**Determination of the strain along [010] under uniaxial stress at which CrB (Cmcm) attains a specified uniaxial stress**

A value of the strain along [010] under uniaxial stress is sought for which CrB (Cmcm) has a uniaxial stress of −9.556 GPa, within 1.000 GPa. The uniaxial stress is calculated with r2SCAN+rVV10 using VASP. Only the settings -2, -1, +1 and +2 % can be used for runs.

A first calculation is made at −1 %, with the result −5.998 GPa. Because more stretching needs more tensile stress, a value that is too high indicates on which side the search should continue. Accordingly, −2 % is tried next, and −12.388 GPa is obtained. The search ends without a suitable setting. The neighbouring settings −2 % and −1 % give results on either side of the target, −9.556 GPa, and both lie outside the tolerance. The nearest result, −12.388 GPa, belongs to −2 %. Linear interpolation places the target at about −1.6 %.